**Screening crystals of four elements for a given mean nearest-neighbour distance**

Which of 15 crystals of four elements has a mean nearest-neighbour distance of 2.89 Å, within 0.02 Å? We calculate the mean nearest-neighbour distance for one candidate at a time with mBEEF in VASP 6.6.1.

Below we list the mean atomic mass, which is already available for all candidates.

```
candidate     structure  mean atomic mass (u)
ZrHf2VN4           P3m1                  69.4
Sr2TaFeO6        P4/mmm                  50.8
TiNbAlC           P-3m1                  44.9
BaCaTa2O6        P4/mmm                  63.5
Nb4WC2N3          P-6m2                  62.2
HfZnCu2Se4          I-4                  85.9
Al2GaP2N           Imm2                  33.3
SrEuTi2O6         I-42m                  43.1
MgSc2HfO6            R3                  38.9
GeSb2Te2Se2        R-3m                 104.2
MgSiSbAs     I2_12_12_1                  62.3
Sc2GeTe2Se2        R-3m                  82.2
MgHfAl2O6            R3                  35.3
SrCaTi2O6         I-42m                  31.9
LaYIn2O6         P4/mmm                  55.3
```

Earlier results for crystals of four elements show that those with a higher mean atomic mass mostly have a larger mean nearest-neighbour distance, which helps guide the choice here.

The search opens with BaCaTa2O6, and its mean nearest-neighbour distance is 2.17 Å.

With the result below the target, we try GeSb2Te2Se2, whose mean atomic mass of 104.2 u is higher. Its result is 2.89 Å.

This is the crystal we were looking for, so the search stops here.